This memo tracks a search on In4Sn (C2/m). The biaxial strain in the (001) plane is varied until the in-plane stress is 0.523 GPa within 0.100 GPa. All runs use PBE in GPAW. Runs are possible at -1.5, -0.75, +0.75 and +1.5 % only.

We begin at +1.5 % and get 1.025 GPa.

The value so far is too high. Since more stretching needs more tensile stress, the next setting is -0.75 %. It gives -0.655 GPa.

A straight line through the last two runs reaches the target at about +0.83 %. The nearest available setting is +0.75 %. It gives 0.544 GPa.

The target was 0.523 GPa. This result is within the tolerance, so the search stops.